We want the mean nearest-neighbour distance of Cd2TeS (P3m1) at 2.617 Å, within 0.001 Å, and need the biaxial strain in the (0001) plane that gets us there. Method: SCAN, program: VASP 6.6.1. The available settings are limited to -0.75, 0, +0.75 and +1.5 %, and the answer must be sought among these.

Starting point +0.75 %, result 2.624 Å.

0 % is the next setting to try, since the current value is too high and stretching a crystal usually moves its atoms apart. It comes out at 2.616 Å.

Close enough to 2.617 Å, so we're done.